Adjustment of the mean nearest-neighbour distance of B2AsP (P-4m2) through the share of B replaced by Al

Runs at different values of the share of B replaced by Al were performed with PET-OMat-S in UPET in order to bring the mean nearest-neighbour distance of B2AsP (P-4m2) to 2.42 Å, within 0.02 Å. Runs can be carried out at 0, 25, 75 and 100 % and at no other settings.

The initial run is performed at 75 % and gives 2.19 Å.
The result falls short of the target. The direction of change cannot be inferred from one run alone, so a second run is made at 100 %. It gives 2.42 Å.
Since the deviation from 2.42 Å is within the tolerance, this setting was accepted and the search was terminated after two runs.